The goal is a longitudinal speed of sound of 5.455 km/s, within 0.100 km/s, among 11 crystals of three elements. Each candidate is calculated in turn, using PBEsol in VASP. Below, each candidate is listed with its mean nearest-neighbour distance from earlier calculations.

| candidate | mean nearest-neighbour distance (Å) |
|---|---|
| NiRuGe2 (Pmn2_1) | 2.3988 |
| Zn4Se3S (P3m1) | 2.3940 |
| CaMg2Sb2 (P-3m1) | 2.9201 |
| Zr2N2O (I4/mmm) | 2.0347 |
| ZrCoP (half-Heusler) | 2.4419 |
| TaNbTe8 (P422) | 2.8660 |
| Zr2Hf3N5 (Immm) | 2.2351 |
| HfSi3O8 (Immm) | 1.8083 |
| Hf3BN2 (Immm) | 2.2850 |
| In3P2N (I-4m2) | 2.3782 |
| Hf3Ti2C5 (Immm) | 2.2124 |

Guiding the search is a trend seen earlier in crystals of three elements, whose members with a larger mean nearest-neighbour distance mostly show a lower longitudinal speed of sound.

1. We start with Zn4Se3S, which gives 4.575 km/s.
2. The value lies below the target. Next is Hf3Ti2C5, whose mean nearest-neighbour distance of 2.2124 Å is smaller, and it gives 7.037 km/s.
3. The linear estimate from the last two results is a mean nearest-neighbour distance of about 2.3291 Å. Hf3BN2, with 2.2850 Å, is nearest among those left and gives 6.087 km/s.
4. A straight line through the last two results puts the target at a mean nearest-neighbour distance of about 2.3333 Å. Of the candidates left, In3P2N comes nearest with 2.3782 Å, and it gives 4.873 km/s.

A mean nearest-neighbour distance between 2.2850 Å and 2.3782 Å is what the results so far and the search rule ask for. None of the untried candidates has one, so the search closes without a hit. The nearest value was 4.873 km/s, for In3P2N.